**A search among crystals of space group P4mm for a chosen band gap**

We look among 10 crystals of space group P4mm for one with a band gap of 0.4 eV, within 0.1 eV. The band gap is calculated with rVV10 in VASP 6.6.1, one candidate after another. The geometries entering these calculations come from an earlier relaxation with r2SCAN. Before the search begins, the mean atomic mass is known for all candidates. The values are listed below.

```
candidate     mean atomic mass (u)
LaInAg2Se2O2                  82.4
CaTi2PbO6                     43.9
ZrSnO3                        51.6
LaAg2BiSe2O2                  94.2
LaAg2SbSe2O2                  83.3
BaPd2BiAs                    126.8
AlAuTeSe                     107.6
SrZrO3                        45.4
PbZrO3                        69.3
ZrGeO3                        42.4
```

The search is guided by a trend seen in earlier results for crystals of space group P4mm, namely that those with a higher mean atomic mass mostly have a smaller band gap.

We begin with SrZrO3, whose band gap comes out at 3.4 eV. To bring the value down, the next candidate is BaPd2BiAs, with a higher mean atomic mass, namely 126.8 u. Its result is 0.0 eV. The linear estimate from the last two results is a mean atomic mass of about 117.2 u. Among the remaining crystals, AlAuTeSe, with 107.6 u, is nearest, and its value is 0.0 eV. Since the value is too low, we choose LaAg2BiSe2O2, which has a lower mean atomic mass of 94.2 u. The calculation yields 0.3 eV. This value lies within the tolerance of the target, so this crystal is the one we were looking for.